For Cl (Cmce), we search for the pressure at which the band gap equals 4.40 eV within 0.09 eV. All runs use DD-PBE0 in VASP. Before these calculations, HSE06+D3 relaxes the crystal structures. Only 0, 1.5, 3 and 6 GPa are available as settings for the runs.

A first run at 0 GPa returns 6.17 eV. We start at the end of the available settings, and the value comes out too high. The remaining settings all lie on one side, so we take 1.5 GPa next and find 5.23 eV. A linear estimate puts the target at about 2.8 GPa. The closest available setting is 3 GPa, which yields 4.84 eV. The linear estimate from the last two runs points to about 4.7 GPa. We run at 6 GPa, the closest available setting, and obtain 4.38 eV. This matches the target 4.40 eV within the tolerance, so no further run is needed. The search uses four runs.